# Search among crystals of space group P4/mmm for a set basal-plane phonon-limited resistivity at 300 K

Goal: among 15 crystals of space group P4/mmm, find one with a basal-plane phonon-limited resistivity at 300 K of 12.26 μΩ cm (tolerance 1.00 μΩ cm). Each candidate is calculated separately in the unnamed plane-wave code at the r2SCAN level. From previous calculations, the Drude plasma energy of each candidate is listed below.

| candidate | Drude plasma energy (eV) |
|---|---|
| Al3Ni2Pt | 6.77 |
| InAg2Au | 8.49 |
| TiMo5 | 6.46 |
| TaMo5 | 7.25 |
| TiAlRu2 | 5.12 |
| Ti2NiMo | 4.61 |
| NiW | 6.41 |
| TiTaW2 | 7.94 |
| Zr2CN | 6.18 |
| WMoSi4 | 2.47 |
| TaW2Mo3 | 7.00 |
| Y3Zn2Ag | 3.69 |
| TiMoSi4 | 4.48 |
| Ti2InW | 3.75 |
| Al3NiCu2 | 6.46 |

Earlier results for crystals of space group P4/mmm show that those with a higher Drude plasma energy mostly have a lower basal-plane phonon-limited resistivity at 300 K. This guides the choice. Starting with Al3Ni2Pt, the basal-plane phonon-limited resistivity at 300 K comes out at 9.88 μΩ cm. To bring the value up, NiW is chosen (Drude plasma energy 6.41 eV, lower). Result: 12.20 μΩ cm. The value for NiW, 12.20 μΩ cm, meets the target.